### Target minimum direct gap of BNO2 (single layer) and the corresponding strain along the line at right angles to a shortest lattice vector under uniaxial stress

Calculations with LDA in Quantum ESPRESSO 7.5 were used to find the strain along the line at right angles to a shortest lattice vector under uniaxial stress at which BNO2 (single layer) attains a minimum direct gap of 0.22 eV, within 0.01 eV. Only the values -1, -0.5, 0, +0.5 and +1 % can be sampled in the calculations.

At 0 %, the first calculation yielded 0.27 eV. As the value was too high and the direction of change was not yet known, a second run was made at -1 %. It gave 0.21 eV. With this, the target was reached to within the tolerance after two runs in total.